## AlCo (CsCl type): search over share of Co replaced by Ir for a target density

Aim of this series: the share of Co replaced by Ir giving AlCo (CsCl type) a density of 11.07 g/cm³ within 0.40 g/cm³, found from runs with PBEsol in VASP 6.6.1. Settings available for the runs: 0, 33.3, 66.7 and 100 %. Nothing in between could be run.

First run at 33.3 %: 8.96 g/cm³.

Since the value was too low and one run gave no direction, the next run was placed at 0 %. Result: 6.34 g/cm³.

Fitting a straight line to the last two runs gave about 60 %. The closest setting on hand, 66.7 %, was run next and gave 11.35 g/cm³.

The search ended here, since the result was inside the tolerance. Total: three runs.